The density of Ti2PtMoSi4 (Pm) should reach 7.09 g/cm³ within 0.01 g/cm³. The biaxial strain in the (001) plane is varied to find the point. Method: PET-OMAD-S, program: UPET 0.3.1. The available settings are 0, +1, +2 and +3 %. No others can be run.

Starting point: 0 %. Result: 7.23 g/cm³. Current value: too high. Since stretching a crystal usually lowers its density, the search moves toward +1 %. The run at +1 % gives 7.15 g/cm³. The last two points on a straight line give about +1.8 % for the target. The run goes to +2 %, the nearest option, and gives 7.12 g/cm³. Drawing a straight line through the two latest runs points to about +3.0 %. So the next run is at +3 %, which gives 7.07 g/cm³. Result: no available setting fits. The target of 7.09 g/cm³ falls between +2 % and +3 %. Neither result is within the tolerance. Best result: +3 %, with 7.07 g/cm³. A straight line between the two would hit the target near +2.6 %.